For Bi3SbTe6 (single layer), the question is which biaxial strain in its plane yields an ionisation energy of 4.84 eV, within 0.02 eV. The answer is sought through PBE calculations performed with SIESTA. All calculations start from geometries previously relaxed with PBEsol. Calculations are available only at the following settings: -2.4, -1.2, 0, +1.2 and +2.4 %.

The run at +2.4 % returns 5.21 eV.

An extreme setting was used for the first run, and the resulting value exceeded the target. The remaining settings all lie on one side of it. Of these, 0 % came next and gave 5.06 eV.

From the last two runs, a linear estimate puts the target at approximately -3.5 %. The nearest setting that can be used is -2.4 %, which gives 4.84 eV.

The value is sufficiently close to the target of 4.84 eV, and the search is complete after three runs.

Table of all runs, listed in the order of execution:

```
strain (%)  ionisation energy (eV)
2.4                           5.21
0                             5.06
-2.4                          4.84
```